This entry records the search for the biaxial strain in the (0001) plane at which the in-plane stress of NbGeC2 (P3m1) reaches -3.18 GPa, within 0.60 GPa. Each run is a MACE-MPA-0 calculation performed in MACE 0.3.16. Calculations are available only at the following settings: -2, -1, +1 and +2 %.

The initial setting is -2 %, and the corresponding result is -6.46 GPa.
So far the result is too low. It is known that more stretching needs more tensile stress. The search therefore moves to -1 %, which yields -3.10 GPa.
The run at -1 %, giving -3.10 GPa, satisfies the target of -3.18 GPa. In all, two runs were made.
If the runs are interpolated, a value of precisely -3.18 GPa corresponds to a setting of approximately -1.02 %.